Our aim was to find a candidate among 10 crystals of space group Cm that contain sulfur with a shear modulus within 0.60 GPa of 13.09 GPa. The calculations were done one crystal at a time in UPET with PET-OMat-S. The table below lists the formation energy of each candidate, taken from earlier calculations.

```json
[
  {"candidate": "Zn2Cd6Se5S3", "formation energy (eV/atom)": -0.6451},
  {"candidate": "Cd5Te2Se2S", "formation energy (eV/atom)": -0.5492},
  {"candidate": "Zn2CdHg3Te3S3", "formation energy (eV/atom)": -0.3264},
  {"candidate": "ZnCdHgS3", "formation energy (eV/atom)": -0.5180},
  {"candidate": "ZnIn2SeS3", "formation energy (eV/atom)": -0.6298},
  {"candidate": "Ag2As2Te2SeS3", "formation energy (eV/atom)": 0.0215},
  {"candidate": "Ag2As2Se3S3", "formation energy (eV/atom)": 0.0116},
  {"candidate": "MnZnS2", "formation energy (eV/atom)": -0.6835},
  {"candidate": "Ag4TeSeS4", "formation energy (eV/atom)": 0.0147},
  {"candidate": "CaCu2SnSe3S", "formation energy (eV/atom)": -0.6615}
]
```

Our choice was guided by earlier results for crystals of space group Cm that contain sulfur, where those with a higher formation energy mostly have a lower shear modulus.

The first candidate is Zn2Cd6Se5S3, and its shear modulus comes out as 17.93 GPa. This is higher than we want, so we went to Zn2CdHg3Te3S3, whose formation energy of -0.3264 eV/atom is higher. We get 17.26 GPa. The result is too high. Ag2As2Se3S3, with a formation energy of 0.0116 eV/atom, is a candidate with a higher formation energy, and it gives 4.42 GPa. We made three runs in total and did not find the crystal we were after. From what we have seen so far, and following the rule that guided the search, its formation energy should be somewhere between -0.3264 eV/atom and 0.0116 eV/atom. Unfortunately, no candidate we have not tried yet lies between those two values. The best we managed was 17.26 GPa, for Zn2CdHg3Te3S3.